The density across crystals that contain arsenic: finding a match to a target

Which of 13 crystals that contain arsenic has a density of 3.35 g/cm³, to within 0.10 g/cm³? We calculate the density with PBE in VASP, one candidate at a time. We already have the mean atomic mass for all candidates. These values are listed here.

```
candidate,structure,mean atomic mass (u)
AsTe2,R-3m,110.0
Al3As,P4/mmm,39.0
Al5As,C2,35.0
SbAsN2,P6/mmm,56.2
Al3InAs4,Pmm2,61.9
Al3As2N,Imm2,40.8
GaAs,wurtzite,72.3
AuSbAs4,F-43m,103.1
Sc6As,P6/mmm,49.2
CaAs2O5,P-6m2,33.7
In4SbAs3,P-43m,100.7
As5S,P-62m,67.8
In3As,P6mm,104.8
```

For crystals that contain arsenic, previous results suggest that the density is mostly higher where the mean atomic mass is higher. The choice is guided by this.

For the first candidate, AuSbAs4, the calculation gives 8.01 g/cm³. Too high. The next candidate, CaAs2O5, has a lower mean atomic mass (33.7 u) and gives 3.42 g/cm³. So this crystal is the answer, matching 3.35 g/cm³ closely enough.